Finding a wanted surface energy among films with (100) faces

Here we go through 11 films with (100) faces, calculating the surface energy of one at a time with PET-OMat-S+D3(BJ) in UPET, until one reaches 1.88 J/m² within 0.05 J/m².

From earlier calculations, the candidates have the following mean nearest-neighbour distances.

```
candidate       crystal structure    film  mean nearest-neighbour distance (Å)
Na3VO4(100)                 I-42m  12.5 Å                                1.928
K2NiAs2(100)                 Cmcm  12.8 Å                                2.715
Ga3Sb2P(100)                 Imm2   6.2 Å                                2.460
MgSiO3(100)                  C2/m  10.3 Å                                1.778
LaAlO3(100)                I4/mcm   8.1 Å                                1.968
ZnGeN2(100)                Pna2_1   8.3 Å                                1.844
Hg5Te3Se2(100)                 C2  20.5 Å                                2.670
HfTiO4(100)                  Pmma   5.8 Å                                1.915
AlGa2As2N(100)              I-4m2   3.8 Å                                2.156
K4NaCl5(100)                 C2/m  19.1 Å                                2.968
Ga3SbAs2(100)               I-4m2   6.3 Å                                2.506
```

Among films with (100) faces, a larger mean nearest-neighbour distance has in earlier results mostly gone with a lower surface energy, and we use this to pick the next candidate.

For AlGa2As2N(100), the first candidate, the surface energy is 0.68 J/m². That falls short. A crystal with a smaller mean nearest-neighbour distance is next, namely ZnGeN2(100) at 1.844 Å, giving 1.91 J/m². This crystal meets the target of 1.88 J/m², so the search stops after two runs.